For ZrMoSiGe (Pmmm) we are looking for the pressure that gives a lattice parameter c of 4.559 Å, with a tolerance of 0.009 Å. The calculations use rev-vdW-DF2 in CP2K. The settings we can run are 0, 3, 6 and 12 GPa, and those are the only ones available to us.

Starting at 0 GPa, we get 4.741 Å.

The result is too high. It helps to recall that pressure usually shortens the lattice parameters. Following that, we try 3 GPa, which gives 4.688 Å.

From the last two runs, a linear estimate says about 10.3 GPa. We go to 12 GPa, as close as we can get, and the result is 4.554 Å.

That falls within the tolerance, so we are done.